Goal: the strain along [010] under uniaxial stress at which the uniaxial stress of TiTa2VC4 (C2/m) reaches −5.44 GPa, within 1.00 GPa. Calculations use PBEsol in VASP 6.6.1. The choice is limited to -2, -1, +1 and +2 %. Runs at other settings are not possible.

First setting +1 %. The value comes out as 5.00 GPa.

The result is too high. From physics, more stretching needs more tensile stress. That points to −2 % as the next setting. −2 % gives −10.54 GPa.

By a straight line through the last two results, the target lies near −1.0 %. −1 % is the closest setting available. It yields −5.18 GPa.

The value is within the tolerance. The target was −5.44 GPa. Runs made: three runs.